The question addressed here is at which pressure the lattice parameter a of PtReS4 (P2/m) comes to 4.8820 Å within 0.0100 Å. Calculations with rev-vdW-DF2 in VASP 6.6.1 provide the answer. Runs can be carried out at 0, 1, 2 and 4 GPa, and at no other setting.

A first calculation at 0 GPa yields 5.1228 Å. It is known that pressure usually shortens the lattice parameters. As the result so far is too high, the search moves to 1 GPa, where the value is 5.0372 Å. A straight line through the last two runs reaches the target at about 2.8 GPa. The nearest available setting is 2 GPa, which gives 4.9728 Å. Following a straight line through the two latest results leads to about 3.4 GPa. The nearest setting, 4 GPa, produces 4.8765 Å. This value lies within the tolerance of the target, so the search stops here.